### BaSrHf2O6 (P4/mmm): reaching a target lattice parameter a by varying the pressure

Search for BaSrHf2O6 (P4/mmm): at what pressure is the lattice parameter a equal to 4.10 Å, within 0.01 Å? Each run is a SevenNet-0 calculation in SevenNet 0.13.0. Runs are available only at 0, 3, 6 and 9 GPa.

First run: 0 GPa, giving 4.17 Å. So far the value is too high. The search moves to 6 GPa because pressure usually shortens the lattice parameters. Result: 4.12 Å. A straight line through the last two runs reaches the target at about 8.4 GPa. The nearest setting available is 9 GPa. It gives 4.10 Å. This meets the target of 4.10 Å. No further runs.